### Volume per atom of TiSn2Se6 (R-3) as a function of biaxial strain in the (0001) plane

The biaxial strain in the (0001) plane at which the volume per atom of TiSn2Se6 (R-3) reaches 22.972 Å³, within 0.010 Å³, is sought by calculations with LDA in VASP 6.6.1. Only the settings -1.5, -1, -0.5 and 0 % are available for runs.

A first run is made at 0 % and gives 23.087 Å³. The value obtained so far is too high. Since stretching a crystal usually gives it more volume, -1 % was run next, and 22.941 Å³ was obtained.

Since the target falls between the values at -1 % and 0 %, the next run is made at -0.5 %, between them. It gives 23.012 Å³. The search ends without a setting being found. The results for -1 % and -0.5 %, which are neighbours among the available settings, enclose 22.972 Å³, yet both lie outside the tolerance. -1 % comes closest, at 22.941 Å³. By linear interpolation, 22.972 Å³ would be reached at about -0.78 %.